Which of 10 crystals that contain bismuth has a band gap of 2.17 eV, within 0.20 eV? I worked through them one at a time with HSE06 calculations in the unnamed code. All geometries had been relaxed with PBEsol before I ran these calculations.

For each candidate I already had the mean atomic mass, shown in this table.

| candidate | mean atomic mass (u) |
|---|---|
| RuBiO3 (R3c) | 72 |
| Ti3Bi (P6_3/mmc) | 88 |
| LaAl2BiO6 (I-42m) | 50 |
| BiSbAs2O8 (Pm) | 51 |
| SrBiIO2 (Cmcm) | 91 |
| K2TaBiO6 (Fm-3m) | 56 |
| BiSbP2O8 (Pm) | 43 |
| KCrBiO3 (Imm2) | 58 |
| GaGeBiSe4 (I-4m2) | 95 |
| In4BiSb3 (I4mm) | 129 |

In earlier results for crystals that contain bismuth, the ones with a higher mean atomic mass mostly had a smaller band gap, which is what I used here. The first run, on KCrBiO3, gives 0.00 eV. To bring the value up, BiSbP2O8 is chosen for its lower mean atomic mass (43 u). Result: 4.99 eV. A straight line through the last two results puts the target at a mean atomic mass of about 51 u. Of the candidates left, BiSbAs2O8 comes nearest with 51 u, and it gives 4.53 eV. Since the value is too high, the next choice is K2TaBiO6, whose mean atomic mass is higher at 56 u. The result is 2.14 eV. This crystal is the one I was searching for.